This workflow looks for the biaxial strain in the (001) plane that brings the volume per atom of SnO (P4/nmm) to 17.48 Å³, allowing a deviation of 0.02 Å³, and answers the question with r2SCAN+rVV10 calculations in VASP 6.6.1. No runs can be made between the listed settings, which are 0, +0.5, +1 and +1.5 %.

The search begins at 0 %, where the calculation gives 17.16 Å³. The value obtained so far is too low. Because stretching a crystal usually gives it more volume, the search moves to +0.5 %, which gives 17.27 Å³. Drawing a straight line through the two most recent results puts the target near +1.45 %, so the next run uses the closest available setting, +1.5 %, and obtains 17.49 Å³. Since the result falls inside the tolerance, the search is complete after three runs.